Search over biaxial strain in the (001) plane for Fe (bcc). Goal: strain normal to the plane = 1.7 % within 0.2 %. Runs: PET-OMat-S, UPET 0.3.1. Runs are available only at -2, -1, +1 and +2 %.

Run 1, at -1 %: 0.9 %.

Because a crystal that is stretched in a plane usually gets thinner across it, a value that is too low calls for a step toward -2 %. Run at -2 %: 1.8 %.

The result is close enough to 1.7 %. Search ends.